The question here is which of 13 crystals of space group P2_1/m has a density of 3.0 g/cm³, within 0.4 g/cm³. The density is calculated one candidate at a time with PBEsol in GPAW. Each candidate's mean atomic mass is known in advance and appears in the table below.

```
candidate  mean atomic mass (u)
InBiS3                     84.0
Co2PdPt                   104.8
AlBiS3                     66.4
Si5Sn                      43.2
VMoGe4                     72.9
HfWSiGe                   115.8
PbTeO3                     76.6
GaBiS3                     75.0
Pd4Si3Ge                   72.8
RuMo3                      97.2
Ti2AlCu                    46.6
CrCdO2                     49.1
KHS                        24.1
```

Among crystals of space group P2_1/m, a higher mean atomic mass has mostly been found together with a higher density in earlier results, so this helped decide which candidate to try next.

The search starts with PbTeO3, which gives 7.5 g/cm³. Since the result is above the target, a crystal with a lower mean atomic mass is chosen next. This is Si5Sn, whose mean atomic mass is 43.2 u, and it gives 3.2 g/cm³. This matches the target of 3.0 g/cm³ within the tolerance, so the search among the crystals ends here.